## How the share of Ti replaced by Sc controls the lattice parameter a of Ti (hcp)

The task is to find the share of Ti replaced by Sc at which Ti (hcp) has a lattice parameter a of 3.142 Å, to within 0.020 Å, using calculations with r2SCAN in VASP 6.6.1. For this task, the runs have been set up at 0, 12.5, 50, 87.5 and 100 % and at no other settings.

Our first run is at 12.5 %, and it comes out at 2.987 Å. That is below the target, but one point is not enough to know in which direction to move. A second run at 0 % gives 2.936 Å. Fitting a straight line through the last two runs, we expect the target at about 50 %, so the next run is at 50 %, the nearest possible setting. It gives 3.135 Å. This meets the target of 3.142 Å within the tolerance, and the search is complete.